Here we search 11 crystals of four elements for an effective electron mass of 0.096 mₑ, to within 0.020 mₑ. Each candidate is calculated in turn with r2SCAN+D3(BJ), using GPAW. For the record, r2SCAN was used to relax the crystal structures before these values were calculated. Here is the minimum direct gap for each candidate, taken from earlier calculations.

```
candidate   structure  minimum direct gap (eV)
Sr2AlBiO6       Fm-3m                      1.0
AlGaIn2P4          Cm                      1.7
CsHgAs3O6          R3                      2.3
CsGeIBr2       P4/mmm                      0.6
KAgGeS3          P2_1                      2.4
ZnAlAsS           R3m                      1.8
CsPbIBr2       P4/mmm                      1.7
AlGaIn2As4         Cm                      0.7
CsCaIBr2       P4/mmm                      5.0
AlGaIn2Sb4         Cm                      0.4
Rb2AgSbCl6      Fm-3m                      2.7
```

The choice is guided by a trend seen earlier for crystals of four elements: those with a larger minimum direct gap tend to have a larger effective electron mass.

The first candidate is ZnAlAsS, with an effective electron mass of 0.199 mₑ.

That is too high, so a crystal with a smaller minimum direct gap is next: Sr2AlBiO6, whose minimum direct gap is 1.0 eV. It gives 0.220 mₑ.

Against the rule of thumb, Sr2AlBiO6 took the result further from the target. Clearly minimum direct gap is not the whole story, and we continue. Since the result is too high, CsGeIBr2 is chosen next for its smaller minimum direct gap (0.6 eV). Its calculation yields 0.087 mₑ.

This crystal fits the target, and the search ends here.